## Finding the pressure at which PtSn2Se6 (P-3m1) reaches a given volume per atom

To find the pressure that gives PtSn2Se6 (P-3m1) a volume per atom of 22.0 Å³ within 0.1 Å³, I ran PBE+D3(BJ) calculations in VASP 6.6.1. Runs are possible only at 0, 1.5, 3, 4.5 and 6 GPa.

Run one, at 0 GPa: 23.5 Å³. The value so far is too high. Since pressure lowers the volume per atom, the next run was 1.5 GPa, which gave 22.7 Å³.

A linear estimate through the last two runs gives about 2.8 GPa. 3 GPa is the nearest setting there, with 22.1 Å³. That is close enough to 22.0 Å³, so no further runs are needed.